Aim: among 8 crystals of space group Amm2 that contain fluorine, find one with a band gap of 3.8 eV, within 0.2 eV. Candidates are calculated one by one with rev-vdW-DF2 in VASP.

Earlier calculations give the mean nearest-neighbour distance of each candidate:

```
candidate  mean nearest-neighbour distance (Å)
SnPbNF                                  2.3107
NbInF8                                  1.9855
ScNbF8                                  1.9575
SnPbAsF                                 2.7299
NbAlF8                                  1.7751
SnPbPF                                  2.6361
SnPbSbF                                 2.8697
MoSiN2F4                                1.7107
```

For crystals of space group Amm2 that contain fluorine, earlier results suggest that the band gap is mostly smaller where the mean nearest-neighbour distance is larger, so the choice follows the mean nearest-neighbour distance.

1. SnPbPF comes first. Its band gap is 0.0 eV.
2. To go up, the next choice is NbAlF8, whose mean nearest-neighbour distance of 1.7751 Å is smaller. It gives 4.2 eV.
3. Linear estimate: a mean nearest-neighbour distance of about 1.8571 Å. Nearest remaining candidate ScNbF8 (1.9575 Å), result 4.1 eV.
4. The result is too high. Next comes NbInF8, whose mean nearest-neighbour distance is larger (1.9855 Å). It gives 3.7 eV.

The result meets the target of 3.8 eV, which ends the search with this crystal.